The aim was to find the biaxial strain in the (001) plane at which the band gap of AlGa5As6 (C222) reached 0.49 eV, within 0.01 eV. Each run was a PBE calculation in GPAW 26.7.0. Only -2, -1, 0 and +1 % were available as settings for the runs.

The first run, at 0 %, gave 0.40 eV. The value fell short of the target, and one run alone gave no direction. A run at +1 % followed and gave 0.26 eV. A linear estimate from the last two runs put the target at about −0.6 %, so the next run was at −1 %, the closest setting available. It gave 0.45 eV. Still short of the target, the search went further in the same direction, to −2 %. The value there was 0.49 eV. This met the target within the tolerance. In all, four runs were made.